Of 11 crystals of space group P3m1, which reaches a longitudinal speed of sound of 4.21 km/s (tolerance 0.10 km/s)? Each candidate is calculated in turn with PET-MAD-S 1.6 in UPET.

Candidates and their mean nearest-neighbour distance from prior calculations:

```
candidate,mean nearest-neighbour distance (Å)
HfWSi,2.533
MgCdHgSe3,2.622
Zr2HfCN2,2.285
InBP2,2.131
AlCuAgIr,2.572
ZrTa2SiC4,2.008
Ga2In2SbAsP2,2.496
Ga3InSb4,2.679
In3As2P,2.598
MgZn2Te2Se,2.605
Sc3Al3Ga2N8,1.948
```

Earlier results for crystals of space group P3m1 show that a larger mean nearest-neighbour distance mostly goes with a lower longitudinal speed of sound. This guides the choice of the next candidate.

First candidate: MgCdHgSe3, with a longitudinal speed of sound of 3.48 km/s. Since the value is below the target, HfWSi follows, with its smaller mean nearest-neighbour distance of 2.533 Å. It gives 4.39 km/s. The last two results, joined by a straight line, place the target near a mean nearest-neighbour distance of 2.551 Å. Of the remaining candidates, AlCuAgIr (2.572 Å) is closest. Result 4.60 km/s. Contrary to the expected trend, AlCuAgIr ends up further from the target. The mean nearest-neighbour distance does not account for everything. A larger mean nearest-neighbour distance should lower the result. Candidate MgZn2Te2Se (2.605 Å) gives 3.89 km/s. A smaller mean nearest-neighbour distance should raise the result. Candidate In3As2P (2.598 Å) gives 4.19 km/s. That matches the target within tolerance. The search ends with this crystal.